Among 10 crystals that contain magnesium, which reaches an elastic constant C33 of 32.58 GPa to within 3.00 GPa? UPET calculations with PET-OMat-S+D3(BJ), one candidate at a time, will tell.

For every candidate, the mean nearest-neighbour distance is already available from previous calculations and is listed below.

| candidate | structure | mean nearest-neighbour distance (Å) |
|---|---|---|
| MgBr2 | CdI2 type | 2.6728 |
| MgZn2SeS2 | P3m1 | 2.3619 |
| Mg2PCl | R3m | 2.4532 |
| MgCdPb2P4 | I-4 | 2.5503 |
| Mg2PI | R3m | 2.5328 |
| Mg6Te2Se3S | P3m1 | 2.5674 |
| MgZn3Hg2Se6 | P31m | 2.4994 |
| Mg2In2Te2Se3 | P-3m1 | 2.6536 |
| MgSc2Se4 | R-3m | 2.5411 |
| MgSiP2 | I-42d | 2.3114 |

The mean nearest-neighbour distance serves as a guide here, since earlier results for crystals that contain magnesium show that a larger mean nearest-neighbour distance mostly comes with a lower elastic constant C33.

We start with Mg2PI and obtain 36.54 GPa. Above the target. Next is MgCdPb2P4, whose mean nearest-neighbour distance is larger at 2.5503 Å, with a result of 70.24 GPa. MgCdPb2P4 gives a result further from the target than its mean nearest-neighbour distance would suggest. The mean nearest-neighbour distance is not all that counts, and the search goes on. Since that is too high, MgBr2, with a larger mean nearest-neighbour distance of 2.6728 Å, is next. Result: 33.86 GPa. That is the crystal sought. Search complete after three runs.